## Sifting through crystals of three elements in pursuit of a given transverse speed of sound

Among 14 crystals of three elements, is there one whose transverse speed of sound comes to 0.8 km/s, within 0.1 km/s? The transverse speed of sound of each candidate is worked out in turn, using PBEsol in VASP 6.6.1. The table that follows sets out the mean nearest-neighbour distance for each candidate, taken from earlier calculations.

```
candidate          mean nearest-neighbour distance (Å)
WSiC2 (P6_3mc)                                    1.93
InBP2 (P3m1)                                      2.12
Al5BN6 (P31m)                                     1.76
TaAlIr2 (P4/mmm)                                  2.64
AlGa4As5 (I-4)                                    2.45
LaAlHg2 (Heusler)                                 3.13
Al2NiPt (P4/mmm)                                  2.53
Al3BiO6 (R3)                                      1.93
CdHg4Te5 (Imm2)                                   2.82
Rb3NaF4 (Pm-3m)                                   2.73
CdAl2O4 (Imma)                                    1.89
PbTiO3 (P4mm)                                     2.00
Ga4InAs5 (I-4m2)                                  2.47
Zr3HfC4 (Pm-3m)                                   2.33
```

For crystals of three elements, past results indicate that the mean nearest-neighbour distance and the transverse speed of sound tend to move in opposite directions. A larger mean nearest-neighbour distance therefore points to a lower transverse speed of sound, which informs the next choice.

Beginning with Al2NiPt, we obtain a transverse speed of sound of 2.4 km/s. The last result is too high. Going to a larger mean nearest-neighbour distance means LaAlHg2, with 3.13 Å, and its result is 0.8 km/s. This crystal is the one the search set out to find.